## Finding the biaxial strain in the (001) plane that gives Fe2Ni3Pd3 (Pm) a target strain normal to the plane

This search looks for the biaxial strain in the (001) plane that brings the strain normal to the plane of Fe2Ni3Pd3 (Pm) to −0.5 % within 0.2 %, using LAMMPS with EAM. Only the following settings are available for runs: -1.5, -0.75, +0.75 and +1.5 %.

Running at −0.75 % first, we obtain 1.1 %. Running +1.5 % next gives −1.2 %. This setting was chosen because the value was too high and a crystal that is stretched in a plane usually gets thinner across it. A linear estimate from the last two runs suggests +0.82 %. The nearest setting on offer is +0.75 %, and it gives −0.6 %. Since the value is within the tolerance, the workflow stops at this point.